Among 13 niobium vacancies in crystals that contain nitrogen, a defect formation energy of 2.64 eV (tolerance 0.09 eV) is sought. Each candidate is calculated in turn with PBE using Quantum ESPRESSO. The outward shift of the neighbours of each candidate is known from previous calculations:

| candidate | crystal structure | defect | mean outward shift of neighbours (Å) |
|---|---|---|---|
| HfNbN2 | P-6m2 | Nb vacancy, cell of 35 atoms | 0.11 |
| TiNb2Mo2N5 | P3m1 | Nb vacancy (site 1 of 2), cell of 39 atoms | 0.09 |
| Nb2N | P-31m | Nb vacancy, cell of 26 atoms | 0.05 |
| Nb2VCN2 | I4/mmm | Nb vacancy, cell of 29 atoms | 0.01 |
| TaNbN2 | P31m | Nb vacancy (6-fold site), cell of 35 atoms | 0.06 |
| NbN | WC type | Nb vacancy, cell of 35 atoms | 0.11 |
| HfTi2NbN4 | P3m1 | Nb vacancy, cell of 31 atoms | 0.07 |
| NbV2N3 | P-6m2 | Nb vacancy, cell of 23 atoms | 0.06 |
| Nb4CN3 | Cm | Nb vacancy (next to 1 C and 5 N), cell of 23 atoms | 0.15 |
| TaNb2N3 | P-6m2 | Nb vacancy, cell of 23 atoms | 0.09 |
| TiNbCN | R3m | Nb vacancy, cell of 27 atoms | 0.04 |
| Ti2NbN3 | Immm | Nb vacancy, cell of 29 atoms | 0.02 |
| Ti2NbCN2 | P3m1 | Nb vacancy, cell of 23 atoms | 0.04 |

Among niobium vacancies in crystals that contain nitrogen, a larger outward shift of the neighbours mostly goes with a higher defect formation energy, according to earlier results. The search uses this. The search starts with the Nb vacancy in HfNbN2, which gives 2.74 eV. To bring the value down, the Nb vacancy in TiNb2Mo2N5 is taken next, with a smaller outward shift of the neighbours of 0.09 Å. It gives 2.62 eV. The target value 2.64 eV is met by this crystal, and the search stops.